Which of 11 crystals that contain lithium had a minimum direct gap of 6.9 eV, within 0.2 eV? The minimum direct gap was calculated for one candidate at a time with PBEsol0 in VASP 6.6.1. The calculations started from structures that had already been relaxed with PBE. The mean atomic mass was already known for every candidate, as the table below lists.

| candidate | mean atomic mass (u) |
|---|---|
| Li2TaNbS6 (R3) | 48 |
| Li2TaNbSe6 (R3) | 76 |
| Li2HfWO6 (R3) | 47 |
| LiScO2 (P-6m2) | 21 |
| Li2TiWO6 (R3) | 34 |
| Li8SiGeO8 (Amm2) | 16 |
| Li8TiGeO8 (Amm2) | 17 |
| LiInO2 (P-6m2) | 38 |
| Li2ZrWO6 (R3) | 38 |
| Li8GePbO8 (Amm2) | 26 |
| Li2WSnO6 (R3) | 41 |

This rule held for crystals that contain lithium in earlier results: those with a higher mean atomic mass mostly had a smaller minimum direct gap. It shaped the order of the search.

LiInO2 was calculated first. Its minimum direct gap came to 2.9 eV.

With the result too low, the next pick was Li8SiGeO8, whose mean atomic mass was lower at 16 u. It gave 7.0 eV.

This crystal met the target, and the search ended there.